Picking a crystal from the crystals of space group I4/mmm by its shear modulus

Goal: among 13 crystals of space group I4/mmm, one with a shear modulus of 35.30 GPa, within 8.00 GPa. I run PBEsol in VASP on the candidates one after the other.

The mean nearest-neighbour distance for every candidate is known from previous runs. Here they are:

```json
[
  {"candidate": "TiMo2", "mean nearest-neighbour distance (Å)": 2.679},
  {"candidate": "ZrTi2C3", "mean nearest-neighbour distance (Å)": 2.137},
  {"candidate": "K2Na2I2O", "mean nearest-neighbour distance (Å)": 2.587},
  {"candidate": "Cd3PbSe2S2", "mean nearest-neighbour distance (Å)": 2.762},
  {"candidate": "Nb2Mo3", "mean nearest-neighbour distance (Å)": 2.738},
  {"candidate": "Zr2TiC3", "mean nearest-neighbour distance (Å)": 2.216},
  {"candidate": "ZrTa2C3", "mean nearest-neighbour distance (Å)": 2.226},
  {"candidate": "Sc3InN4", "mean nearest-neighbour distance (Å)": 2.230},
  {"candidate": "Ti3Ru2", "mean nearest-neighbour distance (Å)": 2.624},
  {"candidate": "PdBi2", "mean nearest-neighbour distance (Å)": 2.954},
  {"candidate": "Ba2ZrO4", "mean nearest-neighbour distance (Å)": 2.252},
  {"candidate": "Nb2Mo", "mean nearest-neighbour distance (Å)": 2.757},
  {"candidate": "Hf2NbC3", "mean nearest-neighbour distance (Å)": 2.247}
]
```

For crystals of space group I4/mmm, earlier results suggest that when the mean nearest-neighbour distance is larger, the shear modulus is mostly lower. That guides my next pick. First run: Hf2NbC3, with a shear modulus of 210.40 GPa. That is too high, so next is a crystal with a larger mean nearest-neighbour distance: PdBi2, at 2.954 Å. It gives 19.86 GPa. Below target. Next candidate: Nb2Mo, mean nearest-neighbour distance 2.757 Å, which is smaller. It gives 65.10 GPa. The result is above the target, so I picked Cd3PbSe2S2, with a larger mean nearest-neighbour distance of 2.762 Å. Result: 31.80 GPa. Close enough to 35.30 GPa. This is the one.